Identifying a crystal with a target density of states near the Fermi level among films that contain strontium

We sought, among 13 films that contain strontium, a crystal with a density of states near the Fermi level of 0.404 states/eV per atom to within 0.040 states/eV per atom. Candidates were calculated one after another with PBEsol using GPAW.

For each candidate, the mean nearest-neighbour distance is already available from earlier calculations and is given in the table below.

| candidate | crystal structure | film | mean nearest-neighbour distance (Å) |
|---|---|---|---|
| SrCu2As2(100) | I4/mmm | 4.1 Å | 2.521 |
| BaSrSi4(100) | I-4m2 | 9.0 Å | 2.617 |
| SrNi2GeAs(101) | – | 8 Å, Ge at the surface | 2.423 |
| Ba3Sr(110) | Fm-3m | 6.8 Å | 4.040 |
| SrAl2GaAs(11-20) | P3m1 | 6.4 Å | 2.678 |
| SrCaCdPt2(010) | Imm2 | 8.8 Å | 2.769 |
| SrNi2As2(101) | I4/mmm | 7.6 Å | 2.432 |
| Sr2Mg(10-10) | – | 11 Å, Mg at the surface | 3.673 |
| Ba4Sr(100) | I4/m | 5.4 Å | 4.271 |
| SrMn2As2(11-20) | P-3m1 | 4.0 Å | 2.480 |
| SrPbP(001) | – | 9 Å, Pb at the surface | 2.686 |
| SrAl2Ga2(010) | Imm2 | 4.5 Å | 2.766 |
| SrPtGe3(100) | I4mm | 6.7 Å | 2.627 |

For films that contain strontium, earlier results indicate that the density of states near the Fermi level is mostly higher where the mean nearest-neighbour distance is larger. The search made use of this relation.

The search started with Ba3Sr(110), whose density of states near the Fermi level comes out as 1.460 states/eV per atom. With the value above the target, the search moved to SrPtGe3(100), a crystal with a smaller mean nearest-neighbour distance (2.627 Å), which gives 0.485 states/eV per atom. Fitting a straight line to the last two points, the target corresponds to a mean nearest-neighbour distance near 2.510 Å. SrCu2As2(100), at 2.521 Å, is the nearest candidate left and yields 0.459 states/eV per atom. Since the result is too high, SrNi2As2(101), whose mean nearest-neighbour distance is smaller at 2.432 Å, was calculated next, giving 0.591 states/eV per atom. Contrary to the rule of thumb, the result for SrNi2As2(101) moved away from the target, indicating that the mean nearest-neighbour distance is not the only factor. As the result exceeds the target, we turned to a crystal with a smaller mean nearest-neighbour distance, namely SrNi2GeAs(101) (2.423 Å), which yields 0.441 states/eV per atom. This agrees with the target of 0.404 states/eV per atom within the tolerance, so this crystal is the one sought, identified after five runs.